To find the strain along [111] under uniaxial stress that gives RuS2 (Pa-3) a mean nearest-neighbour distance of 2.227 Å (within 0.001 Å), I ran a series of PET-OMAD-S calculations in UPET. The set of settings is fixed at -4.5, -3, -1.5 and 0 %, and runs outside that set are not possible.

Starting at 0 %, the calculation gives 2.243 Å.

The value so far is too high. Since stretching a crystal usually moves its atoms apart, the next setting to try is −3 %, which gives 2.227 Å. That falls within the tolerance around the target, which ends the search.